This search looks for the strain along [010] under uniaxial stress at which the transverse strain of NiPtSi2 (Pmn2_1) equals 0.44 % within 0.10 %. Each run is a vdW-DF-cx calculation in SIESTA 5.4.2. The available settings are -3, -1.5, +1.5 and +3 %. I cannot run the calculation at any other value.

At +1.5 %, the first calculation yields -0.51 %. The value so far is too low. Since a crystal that is stretched in one direction usually shrinks across it, I moved to -3 %, which gave 1.03 %.

A linear estimate from the last two runs puts the target near -1.3 %, so I run at -1.5 %, the closest setting available. It gives 0.49 %. This result is close enough to the target of 0.44 %, and I end the search after three runs.

The following table gives the complete sequence of runs, in the order I ran them.

| strain (%) | transverse strain (%) |
|---|---|
| 1.5 | -0.51 |
| -3 | 1.03 |
| -1.5 | 0.49 |